The task: find, among 12 crystals that contain titanium, a crystal whose formation energy is −2.190 eV/atom, within 0.100 eV/atom. Each candidate gets its own PBE calculation in VASP 6.6.1. The next table collects the mean nearest-neighbour distance for each candidate, as found in earlier calculations.

```
candidate	structure	mean nearest-neighbour distance (Å)
Ti2WMoSi8	C222	2.52
TiO2	rutile	1.96
ZrTi2VSi4	Pmm2	2.57
CaTiTeO2	P3m1	2.22
TiSnO4	Pmma	1.85
Ti2MnIr	P4/mmm	2.60
HfTiMo2O8	P2	2.00
Zr2TiO6	P-3m1	2.13
TiTaC2	P-4m2	2.07
Ti12AlIn3N4	Im-3m	2.26
KScTi2O6	Amm2	1.97
ZrTi2C3	Immm	2.20
```

Among crystals that contain titanium, a larger mean nearest-neighbour distance mostly goes with a higher formation energy, according to earlier results. This guides our next pick.

We start with ZrTi2VSi4, whose formation energy comes out at −0.455 eV/atom.

The value is too high. Next comes ZrTi2C3, whose mean nearest-neighbour distance of 2.20 Å is smaller, and it gives −0.835 eV/atom.

Since the value lies above the target, we move to a smaller mean nearest-neighbour distance and take TiSnO4, at 1.85 Å. It yields −2.142 eV/atom.

TiSnO4 meets the target with −2.142 eV/atom, after three runs.